Ga2B3P5 (Imm2): strain along [001] under uniaxial stress required for a target density

The aim is the strain along [001] under uniaxial stress that brings the density of Ga2B3P5 (Imm2) to 3.696 g/cm³, within 0.004 g/cm³. Calculations with PBEsol in ABINIT answer this. Runs exist for -2.4, -1.2, 0, +1.2 and +2.4 % and for no other setting.

We start at 0 %, which gives 3.721 g/cm³. Because stretching a crystal usually lowers its density, a value that is too high calls for +2.4 %. This gives 3.676 g/cm³. From a straight line through the last two results, the target lies at about +1.3 %. We run at +1.2 %, the nearest setting available, and obtain 3.699 g/cm³. This lies within tolerance, so the search stops after three runs.